This memo tracks a search on Ge2N2O (Cmc2_1). The biaxial strain in the (001) plane is varied until the density is 4.38 g/cm³ within 0.01 g/cm³. All runs use PET-OMat-S in UPET. The calculations cover 0, +0.5, +1 and +1.5 %. No other settings are available.

At +1.5 %, the first calculation gives 4.30 g/cm³. The last result was too low. The next step follows because stretching a crystal usually lowers its density. It is +0.5 %, which gives 4.37 g/cm³. This falls within the tolerance, and the search is done.